At which biaxial strain in the (001) plane does the volume per atom of AlGa2Sb3 (I-4m2) reach 28.68 Å³, within 0.06 Å³? We answer this with calculations using PBEsol in VASP. We can only run the calculations at the following settings: -3, -2, -1 and 0 %. Values in between are not available.

Our first run is at 0 %. It gives 28.82 Å³. The value so far is too high. Since stretching a crystal usually gives it more volume, the next run uses −2 %, and it gives 28.20 Å³.

Between −2 % and 0 % the value passes the target, so we run at −1 % next and get 28.51 Å³. The settings −1 % and 0 % are neighbours, and the target of 28.68 Å³ lies between their results, but neither result is within the tolerance. The closest is 0 %, with 28.82 Å³. A straight line between the two results reaches the target at about −0.5 %.